For CoSi2 (fluorite), we want to find the pressure at which the entropy at 298 K comes to 19.9 J/(K·mol of atoms), within 0.1 J/(K·mol of atoms). We answer this with calculations using PBEsol in VASP 6.6.1. Before we look for an answer, keep in mind that calculations can only be run at a fixed set of settings, namely 0, 1.5, 3 and 4.5 GPa.

Our first calculation is at 0 GPa, and the result is 20.5 J/(K·mol of atoms). A value that is too high at an extreme setting narrows the search a good deal: only the settings on one side are left. Following this, we move on to 1.5 GPa. The calculation gives 20.1 J/(K·mol of atoms). That step helped, but the target is still ahead. We continue in the same direction to 3 GPa, which gives 19.9 J/(K·mol of atoms). This is within the tolerance, so we stop. In total the search needed three runs.